## Screening crystals of space group Fmm2 by mean nearest-neighbour distance

Among 15 crystals of space group Fmm2, the aim is to find one with a mean nearest-neighbour distance of 2.47 Å, within 0.03 Å, by calculating the mean nearest-neighbour distance with PBE in VASP for one candidate after another.

For every candidate the mean atomic mass is already known, as listed below.

<table>
<tr><th>candidate</th><th>mean atomic mass (u)</th></tr>
<tr><td>AlGa3Sb2P2</td><td>67.70</td></tr>
<tr><td>Si2GeSn2C3</td><td>50.28</td></tr>
<tr><td>MnFeNi</td><td>56.49</td></tr>
<tr><td>Ca2Cd2SbAsI2</td><td>94.43</td></tr>
<tr><td>Ba2Ir2N3F3</td><td>75.81</td></tr>
<tr><td>Zn2Hg2TeSe3</td><td>112.06</td></tr>
<tr><td>Al2GaBN4</td><td>23.82</td></tr>
<tr><td>Ga4In4Sb5AsP2</td><td>92.74</td></tr>
<tr><td>Ni3Au2Pd2Pt</td><td>122.24</td></tr>
<tr><td>Cu3SbP2Cl2</td><td>55.66</td></tr>
<tr><td>Sc2Ag2TeSe3</td><td>83.77</td></tr>
<tr><td>FeCu2SnS4</td><td>53.74</td></tr>
<tr><td>K2SnI3Br3</td><td>90.81</td></tr>
<tr><td>In2B2AsP3</td><td>52.39</td></tr>
<tr><td>In2Ag2TeSe3</td><td>101.24</td></tr>
</table>

The choice is guided by earlier results for crystals of space group Fmm2: in these, a higher mean atomic mass mostly comes with a larger mean nearest-neighbour distance.

1. For K2SnI3Br3, the first candidate, the result is 3.01 Å.
2. That is too high, so a crystal with a lower mean atomic mass comes next: In2B2AsP3, whose mean atomic mass is 52.39 u. It gives 2.20 Å.
3. Linear estimation from the last two results suggests a mean atomic mass of about 65.20 u. Nearest among those left is AlGa3Sb2P2, with 67.70 u, which gives 2.49 Å.

Since this is within the tolerance of the target value, this crystal is the one that was looked for, found after three runs.